Which of 14 crystals that contain tin has a mean nearest-neighbour distance of 2.8039 Å, within 0.0400 Å? The mean nearest-neighbour distance was calculated with rVV10 in the unnamed code, one candidate at a time. Below are the candidates with their mean atomic mass, a property known in advance.

| candidate | mean atomic mass (u) |
|---|---|
| GeSnBi4Te8 (P-1) | 146.3 |
| WSnTeSeS2 (P3m1) | 95.5 |
| Mo3GeSnC3 (P3m1) | 64.4 |
| ZnSnTe2 (P-6m2) | 109.8 |
| Ge7SnO8 (Cm) | 47.2 |
| MoSnTe4 (P-6m2) | 120.8 |
| SnO (Pnma) | 67.4 |
| V3GeSnC3 (P3m1) | 47.5 |
| WSn2S6 (P-3m1) | 68.2 |
| SnSO4 (Pnma) | 35.8 |
| MoSnSeS3 (Pm) | 65.0 |
| TiSnPb2S6 (Pmm2) | 77.3 |
| CaSnO2 (P4mm) | 47.7 |
| ZnHgSn2Se4 (P4/nmm) | 102.4 |

Within crystals that contain tin, the mean atomic mass and the mean nearest-neighbour distance have mostly risen together in earlier results: a higher mean atomic mass, a larger mean nearest-neighbour distance. That helps decide where to look.

First in line is SnO. Its mean nearest-neighbour distance is 2.1629 Å.

The value falls short, which points to a crystal with a higher mean atomic mass. Next is MoSnTe4 (120.8 u), giving 2.9649 Å.

A linear estimate from the last two results points to a mean atomic mass near 110.1 u. The closest remaining candidate is ZnSnTe2, at 109.8 u, which yields 2.7937 Å.

That matches the target of 2.8039 Å, and the search ends with this crystal.